I need the biaxial strain in the (001) plane at which SiGe7 (C2/m) has a mean nearest-neighbour distance of 2.4291 Å, with a tolerance of 0.0010 Å. To find it I ran PET-OMAD-S calculations in UPET at several settings. The settings open to me are -0.5, 0, +0.5 and +1 %. Nothing in between can be run.

A first calculation at +0.5 % yields 2.4261 Å.

The value so far is too low. Since stretching a crystal usually moves its atoms apart, I moved to +1 %, which gave 2.4309 Å.

No setting meets the target. The target of 2.4291 Å lies between the results for +0.5 % and +1 %, which are neighbours, but neither is within tolerance. The closest is +1 % with 2.4309 Å. A straight line between the two results reaches 2.4291 Å at about +0.81 %.